The task is to identify which of 10 crystals that contain fluorine has a density of 2.44 g/cm³, within 0.10 g/cm³. The density is calculated for one candidate at a time with PBE in VASP. Each candidate is listed below together with its known mean atomic mass.

\begin{tabular}{lr}
\hline
candidate & mean atomic mass (u) \\
\hline
KZnF3 (R-3m) & 32.3 \\
Zr4F (I-43m) & 76.8 \\
WF3 (Fm-3m) & 60.2 \\
CaTb2F2 (Fmmm) & 79.2 \\
Al3Si2F (R3m) & 26.0 \\
KF (Amm2) & 29.0 \\
LiSnF3 (cubic perovskite) & 36.5 \\
TlF3 (ReO3 type) & 65.3 \\
NaGaF2 (P-3m1) & 32.7 \\
ScZrF4 (P4/mmm) & 35.4 \\
\hline
\end{tabular}

Among crystals that contain fluorine, a higher mean atomic mass has in earlier results mostly gone with a higher density. The choice of candidates is guided accordingly.

For NaGaF2, the first candidate, the calculated density is 3.59 g/cm³. The result lies above the target, so Al3Si2F is taken next because of its lower mean atomic mass of 26.0 u. It gives 2.10 g/cm³. A linear estimate from the last two results places the target near a mean atomic mass of 27.5 u. The closest remaining candidate is KF, at 29.0 u. Its result is 2.43 g/cm³. KF meets the target with 2.43 g/cm³, after three runs.